The aim here is to find, among 14 crystals of three elements, one with a volume per atom of 25.862 Å³ to within 0.600 Å³. Each candidate is calculated in turn using rev-vdW-DF2 in VASP 6.6.1. We already know the mean atomic mass of each candidate, collected in the table below.

| candidate | structure | mean atomic mass (u) |
|---|---|---|
| W2Se3S | Cm | 106 |
| BeSiAs2 | P-6m2 | 47 |
| TiSn2Se6 | R-3 | 84 |
| ZrGeO4 | P-4m2 | 38 |
| MnPtSb | P4_2/mmc | 124 |
| MoBr2O2 | Cc | 58 |
| BiSb3Se6 | Cm | 105 |
| Co2PdSi6 | P-3m1 | 44 |
| Ge3Bi2Te6 | R3m | 127 |
| Re3WTe8 | Imm2 | 147 |
| Y2Ge2O5 | P-3m1 | 45 |
| SiGe2Sn | P-4m2 | 73 |
| PtSn3Se8 | C2/m | 99 |
| V2Ge2O5 | P-3m1 | 36 |

Earlier results for crystals of three elements show that those with a higher mean atomic mass mostly have a larger volume per atom, which helps guide the choice here.

We begin with W2Se3S, whose volume per atom comes out as 20.055 Å³. Too low, so a higher mean atomic mass is called for. The next choice is Re3WTe8, at 147 u, and it yields 25.573 Å³. That settles it: this is the crystal the search set out to find.